For Zr2HfO6 (Immm), the pressure is varied until the lattice parameter b reaches 4.959 Å within 0.005 Å, with each run calculated by PBEsol in VASP. The choice is limited to 0, 4, 8, 12 and 16 GPa, because runs were possible only at these settings.

The search begins at 12 GPa, and the result there is 4.981 Å.
Up to this point the value was too high. It is known that pressure usually shortens the lattice parameters, so the search moved to 16 GPa and obtained 4.960 Å.
This meets the target within the tolerance, which ended the search.